Searching crystals of space group P4mm for a given maximum zone-centre phonon frequency without LO shift

Among 10 crystals of space group P4mm, I searched for a maximum zone-centre phonon frequency without LO shift of 149.4 cm⁻¹ within 20.0 cm⁻¹, running PBEsol in VASP for one candidate at a time. The mean nearest-neighbour distance of each candidate is known from earlier calculations:

```
candidate  mean nearest-neighbour distance (Å)
NbAlNiRu                                2.5633
Ti2SnPbO6                               1.9681
NaInBrCl                                3.0678
TiAlNiRu                                2.5533
Nb2CuRu                                 2.6463
YScGa2N4                                2.0293
Ti2SiPbO6                               1.9108
Ti2GePbO6                               1.9405
NbCo2Mo                                 2.4904
Cu3Se2                                  2.4274
```

The choice is guided by earlier results for crystals of space group P4mm, where a larger mean nearest-neighbour distance mostly came with a lower maximum zone-centre phonon frequency without LO shift.

Cu3Se2 first: 239.3 cm⁻¹.

Above target, so the next candidate has a larger mean nearest-neighbour distance: TiAlNiRu at 2.5533 Å. It gives 410.6 cm⁻¹.

The result for TiAlNiRu moved away from the target, against the rule of thumb, so mean nearest-neighbour distance is not the only factor. Since the value is too high, a larger mean nearest-neighbour distance is needed. Nb2CuRu, with 2.6463 Å, gives 237.2 cm⁻¹.

That is above target. Next is NaInBrCl, with a larger mean nearest-neighbour distance of 3.0678 Å. Result: 155.8 cm⁻¹.

That is close enough to 149.4 cm⁻¹ to be within the tolerance, so this crystal is the one sought.